Task: find the pressure at which the Young's modulus of TiAlCu2 (Heusler) reaches 161.6 GPa within 3.0 GPa, using PET-OMAD-S calculations in UPET 0.3.1. Runs can be made at 0, 4, 8 and 16 GPa only.

First, at 0 GPa, the result is 134.2 GPa. Since the first run, at an end setting, already gave a value that is too low, only one side is left. Next: 4 GPa, giving 147.8 GPa. Drawing a straight line through the last two results gives roughly 8.1 GPa. The closest setting, 8 GPa, yields 161.2 GPa. This is within the tolerance of the target, so the search ends.

The table lists every run above in order of execution.

| pressure (GPa) | Young's modulus (GPa) |
|---|---|
| 0 | 134.2 |
| 4 | 147.8 |
| 8 | 161.2 |